This search looked for the biaxial strain in the (001) plane that brought the minimum direct gap of SiGeSn2O8 (Pm) to 1.736 eV, within 0.009 eV, using r2SCAN+rVV10 calculations in VASP 6.6.1. The structures used here had first been relaxed with PBE. No runs were possible at settings other than 0, +0.5, +1 and +1.5 %.

The search began at 0 %, which gave 1.801 eV.

The value from the first run, made at the edge of the available settings, was too high. This left settings on one side only. +0.5 % came next and gave 1.739 eV.

That value was close enough to 1.736 eV, and the search stopped there, having taken two runs.